To find the biaxial strain in the (10-10) plane that brings the strain normal to the plane of BiFeO3 (R3c) to -1.355 % (tolerance 0.200 %), we ran a series of r2SCAN+rVV10 calculations in the unnamed code. Within this study, runs can be made at -2, -1, +1 and +2 % and at no other setting.

A first calculation at +1 % results in -0.902 %.

At this stage the result was too high. It is known that a crystal that is stretched in a plane usually gets thinner across it, so +2 % was chosen next, giving -1.679 %.

Linear interpolation between the results for the adjacent settings +1 % and +2 % reaches the target of -1.355 % at about +1.6 %, but no available setting lies there. Both results fall outside the tolerance, and the closer one, -1.679 %, belongs to +2 %.